Wanted is the pressure at which the lattice parameter c of CsKMgSe2 (P-4m2) comes to 7.08 Å, give or take 0.01 Å. The answer comes from calculations with r2SCAN in VASP. The available settings are limited to 0, 1.5, 3 and 4.5 GPa.

The search begins at 0 GPa, which gives 7.26 Å.

So far the value is too high. It is known that pressure usually shortens the lattice parameters. This points to 3 GPa as the next setting. The result is 7.07 Å.

This matches the target of 7.08 Å within the tolerance. The search stops here.

Interpolation between the runs puts exactly 7.08 Å at about 2.84 GPa.